Among 12 crystals of space group Cmmm, we looked for a formation energy of -0.412 eV/atom, within 0.100 eV/atom. The formation energy was computed with PBE in VASP for one candidate at a time. Earlier calculations provide the mean nearest-neighbour distance for all candidates. The table lists them.

```
candidate,mean nearest-neighbour distance (Å)
MgAu3,2.901
Li7Ge2,2.601
InCd,3.229
NbRe,2.760
TiW5,2.725
Ba3Ti2SnO9,2.175
Al7Cu,2.736
SrCo2O3,1.998
NbSeO,2.240
Ba3ZrTi2O9,2.177
TiCO4,1.742
NiPtRu2,2.648
```

For crystals of space group Cmmm, earlier results show that the formation energy is mostly higher where the mean nearest-neighbour distance is larger. The search made use of this.

InCd was calculated first. It gives 0.028 eV/atom.

The result exceeds the target. MgAu3, with its smaller mean nearest-neighbour distance of 2.901 Å, gives -0.400 eV/atom.

The target is met by MgAu3, at -0.400 eV/atom.